**HfTiSi2 (Cmmm): adjusting pressure to reach a set volume per atom**

Task: find the pressure at which the volume per atom of HfTiSi2 (Cmmm) reaches 13.84 Å³, within 0.09 Å³. Calculations with PBEsol in VASP answer this. The available settings are 0, 5, 10 and 20 GPa, and nothing in between can be run.

The first run, at 0 GPa, gives 15.59 Å³. Current value: too high. It is known that pressure lowers the volume per atom. Accordingly, 10 GPa comes next and gives 14.59 Å³.

Drawing a straight line through the last two results puts the target at about 17.5 GPa. The run at 20 GPa, the nearest setting, gives 13.85 Å³. Here the search ends, since the result is within the tolerance.